The aim is to find the share of Nb replaced by Ta at which the lattice parameter a of KNbS3 (R3m) reaches 6.867 Å, within 0.003 Å. Calculations with PET-MAD-S 1.6 in UPET 0.3.1 are used to answer this. Runs can be performed at 0, 25, 75 and 100 %, and at no settings in between.

At 0 %, the first calculation gives a value of 6.906 Å. The opening run sat at one end of the available settings, and the value it produced was too high. The remaining candidates all lie on one side, so 25 % comes next. Its result is 6.894 Å.

From the last two runs, a linear estimate puts the target at about 81 %. The closest setting available is 75 %, and there the result is 6.867 Å. The value is close enough to the target, and the search ends after three runs.